The goal is a lattice parameter a of 2.79 Å for W5MoN6 (P-6m2), with a tolerance of 0.01 Å, and the setting we vary is the pressure. Each run is an LDA calculation in SIESTA 5.4.2. Runs exist for 0, 5, 10 and 20 GPa. Those are the only settings we can pick from.

Our first setting is 0 GPa, and it gives 2.83 Å.

The current value is too high. It is known that pressure usually shortens the lattice parameters. Following that, the next setting is 10 GPa, with a result of 2.81 Å.

A linear estimate from the last two points puts the target near 20.0 GPa. So we go to 20 GPa, the closest available setting, and get 2.79 Å.

That meets the target of 2.79 Å within the tolerance. The search took three runs in total.